Selection of a crystal with a chosen transverse speed of sound from crystals of space group Pmm2 that contain antimony

The search concerns 15 crystals of space group Pmm2 that contain antimony. The aim is to find one with a transverse speed of sound of 2.221 km/s ± 0.030 km/s, calculating the candidates one at a time with PET-MAD-S 1.6 in UPET. The candidates and their known mean atomic masses are listed here.

```
candidate      mean atomic mass (u)
Al2GaInSb2As2                    79
Al2In2SbAs3                      79
Ca2Li2SbAs                       48
Al3InSb2P2                       63
Al2Ga2SbAs3                      67
AlGa3SbP3                        56
GaIn5SbP5                        77
GaInSbAs                         95
AlGa3BiSb3                      101
AlGaIn2Sb4                      102
AlGaIn2SbAs3                     84
Ga4BiSb3                        107
AlGa3Sb3P                        79
Al3InSb2AsP                      68
Al5GaSb2As4                      62
```

In earlier results for crystals of space group Pmm2 that contain antimony, the mean atomic mass and the transverse speed of sound mostly move in opposite directions: a higher mean atomic mass comes with a lower transverse speed of sound. The search uses this.

The first candidate is Al2GaInSb2As2. Its transverse speed of sound comes out as 2.481 km/s.

Since the value is too high, the search moves to a higher mean atomic mass. GaInSbAs, with 95 u, gives 2.249 km/s.

The result matches the target of 2.221 km/s within the tolerance. This crystal is the one looked for.